# Searching crystals that contain yttrium for a wanted volume per atom

Which of 10 crystals that contain yttrium has a volume per atom of 12.8 Å³, within 0.5 Å³? We calculate the volume per atom with MACE-MPA-0 in MACE, one candidate at a time.

The table below gives the known mean atomic mass of each candidate.

```
candidate                 mean atomic mass (u)
Y4PIO4 (C2/m)                             57.7
YVAs2 (P4/mmm)                            72.4
YSc2In3N6 (Cm)                            50.6
SmYAu2Bi4 (P4mm)                         183.6
YScO3 (cubic perovskite)                  36.4
Y2ScIn2N5 (Immm)                          52.2
YAl3O6 (Cm)                               26.6
YRuBi (half-Heusler)                     133.0
La2LuYO6 (P2_1/c)                         63.8
YSc3Si6N8O6 (Cm)                          25.0
```

Earlier results for crystals that contain yttrium show that those with a higher mean atomic mass mostly have a larger volume per atom. We use this to guide the choice.

The first candidate is YRuBi. Its volume per atom comes out as 24.7 Å³.

This is too high, so we go to a crystal with a lower mean atomic mass. That is YAl3O6, with 26.6 u. Its result is 11.3 Å³.

A linear estimate through the last two points gives a mean atomic mass of about 38.5 u. Among the remaining crystals, YScO3 is nearest (36.4 u). We get 13.0 Å³.

This is the crystal we were looking for.